For LiCl (rock salt), find the pressure at which the minimum direct gap comes to 7.04 eV within 0.06 eV. Each run is a calculation with PBE in FLEUR. The crystal structures were relaxed beforehand with another method, r2SCAN. Runs can be done only at 0, 3, 6 and 12 GPa.

To begin, 0 GPa is tried, giving 6.46 eV.
Result of the first run: too low, at an extreme setting. That leaves the settings on one side only. Next: 6 GPa, which gives 7.20 eV.
Since the target falls between the values at 0 GPa and 6 GPa, 3 GPa is tried, giving 6.90 eV.
Between the neighbouring settings 3 GPa and 6 GPa the result passes the target of 7.04 eV, yet both miss the tolerance. So the search ends without a match. 3 GPa comes closest with 6.90 eV, and a straight line between the two points gives about 4.4 GPa for the target.